We searched for the pressure at which the volume per atom of KNi2PBr (I4mm) equals 20.045 Å³ to within 0.080 Å³. All runs used PBE as implemented in VASP. Only the settings 0, 1, 2, 3 and 4 GPa can be computed.

The starting point was 0 GPa, which gave 20.476 Å³. So far the result is too high. It is known that pressure lowers the volume per atom. The search therefore moves to 2 GPa. There the value is 19.580 Å³. A linear estimate from the last two runs places the target near 1.0 GPa. We used the nearest available setting, 1 GPa, and obtained 20.002 Å³. This lies within the tolerance of the target value. No further runs are needed.